For Al2O3 (R-3c), we look for the share of Al replaced by Ga that brings the heat capacity at 300 K to 19.1 J/(K·mol of atoms), within 0.1 J/(K·mol of atoms). The runs are done with PET-OMAD-S in UPET. Runs can only be done at 0, 25, 50, 75 and 100 %. Nothing in between is available.

Starting at 25 %, the calculation returns 17.0 J/(K·mol of atoms). With the value too low and no trend from one run, the next calculation at 50 % gives 17.8 J/(K·mol of atoms).

From a linear estimate through the last two points, the target lies near 91 %. The closest available setting, 100 %, yields 19.1 J/(K·mol of atoms). This meets the tolerance, which ends the search after three runs.